### Identification of a crystal with a specified effective hole mass among crystals that contain magnesium

Which of 12 crystals that contain magnesium has an effective hole mass of 2.828 mₑ, within 0.100 mₑ? Candidates were calculated one at a time using GLLB-SC in GPAW 26.7.0. The structures were not relaxed in these runs. They had been relaxed earlier with PBEsol.

The table below records the band gap of each candidate, as obtained in earlier calculations.

```
candidate    structure  band gap (eV)
MgZn2CdSe4          Cm          2.422
MgCd2AsP          P3m1          0.919
Mg2PI             R-3m          2.555
Mg4H5F3           Imm2          8.259
Mg2SiSnN4          I-4          3.983
MgRh2O4         spinel          2.570
Mg3ZnSi4As8         P1          1.973
MgPbS2            Pmmn          2.116
MgZnSe2           P3m1          2.944
MgZnTeSe           R3m          2.868
MgPbSe2           R-3m          1.493
MgAl2O4         spinel          8.942
```

The choice was guided by earlier results for crystals that contain magnesium, among which a larger band gap mostly went with a larger effective hole mass.

A first calculation for Mg2PI returned 0.444 mₑ. The value was below the target. MgAl2O4 followed, with a larger band gap of 8.942 eV, and yielded 2.882 mₑ. This crystal matched the requirement, and the search ended after two runs.